How the biaxial strain in the (0001) plane sets the mean nearest-neighbour distance of Si3Ge3N8 (R3)

At which biaxial strain in the (0001) plane does the mean nearest-neighbour distance of Si3Ge3N8 (R3) reach 1.760 Å, within 0.001 Å? We answer this with PBEsol calculations in Quantum ESPRESSO 7.5. We can run calculations at -1.5, -0.75, 0, +0.75 and +1.5 %, and at no other settings.

Our first run is at 0 % and gives 1.766 Å. It is well established that stretching a crystal usually moves its atoms apart. With the current value too high, the sensible next choice is -0.75 %, and it yields 1.759 Å. Since this lies within the tolerance, no further runs are needed.